Tuning the lattice parameter a of YCl (single layer) by varying the share of Cl replaced by I

The task is to find the share of Cl replaced by I at which YCl (single layer) has a lattice parameter a of 3.926 Å, within 0.010 Å. The calculations are carried out with MACE-MPA-0 in MACE. The runs are restricted to 0, 33.3, 66.7, 83.3 and 100 %, and no other settings can be used.

Starting at 0 %, we obtain 3.720 Å. At the extreme setting the value is too low. With no setting further out to try, the search has to continue on the opposite side, and 66.7 % is the next candidate. Its result is 3.877 Å. A straight line through the last two runs reaches the target at about 88 %. The nearest available setting is 83.3 %, which gives 3.924 Å. With 3.924 Å at 83.3 %, the target is met, after three runs in all.